This search covered 9 crystals of three elements and sought an effective hole mass of 0.5 mₑ, within 0.1 mₑ. Each candidate was calculated individually with PBEsol using the unnamed code. The following table lists the candidates together with their minimum direct gap, taken from earlier calculations.

| candidate | structure | minimum direct gap (eV) |
|---|---|---|
| In5AsP4 | Imm2 | 0.33 |
| Na3BrCl2 | P-6m2 | 3.85 |
| Al2In3As5 | Imm2 | 0.41 |
| Ba4SrO5 | I4/m | 1.98 |
| KInSe2 | R-3m | 1.33 |
| BaSnS2 | P2_1/c | 1.71 |
| AlGa2P3 | I-4m2 | 1.67 |
| ZnIn2F4 | I4/mmm | 2.48 |
| MgCN2 | R-3m | 4.49 |

For crystals of three elements, earlier results indicated that the effective hole mass was mostly larger when the minimum direct gap was larger. The choice of candidates followed this trend. For Na3BrCl2, calculated first, the effective hole mass came out as 1.1 mₑ. As the result was too high, BaSnS2 followed, with a smaller minimum direct gap of 1.71 eV. It gave 0.4 mₑ. This crystal was accordingly the one sought, and no further candidates were examined after two runs.